# Search over shear strain between [1-100] and [0001] for a chosen minimum direct gap of InAlSb2 (R3m)

At which shear strain between [1-100] and [0001] does the minimum direct gap of InAlSb2 (R3m) come to 0.525 eV, within 0.003 eV? This was determined from PBEsol+D3 calculations in SIESTA 5.4.2. Calculations can be carried out at 0, +2.25, +4.5 and +6.75 % only.

The initial run was done at 0 % and yields 0.533 eV. A result that is too high at the edge of the range leaves only one direction open. Accordingly, +2.25 % was chosen next, giving 0.516 eV. No setting was found that meets the tolerance. The target of 0.525 eV lies between the results for the neighbouring settings 0 % and +2.25 %, but neither result falls within tolerance. The closest is 0 %, with 0.533 eV. A straight line between the two results reaches the target at about +1.1 %.